## Choosing the thickness of a hydrogen-capped film with (111) faces for Sn (diamond) to reach a set ionisation energy

The question here is at which thickness of a hydrogen-capped film with (111) faces the ionisation energy of Sn (diamond) reaches 4.383 eV, within 0.020 eV. We answer it with PBE calculations in PySCF 2.15.1. Before these calculations, all structures were relaxed with PBEsol. We were able to run the calculations at 3.8, 7.5, 11.3 and 15.1 Å, and at no other settings.

At 3.8 Å, the starting point, the result is 4.736 eV.

With the first run at the extreme setting and its value too high, there is no room to move outward. The search proceeds with 11.3 Å and obtains 4.382 eV. The run at 11.3 Å gives 4.382 eV, which meets the target of 4.383 eV. In total, two runs were needed.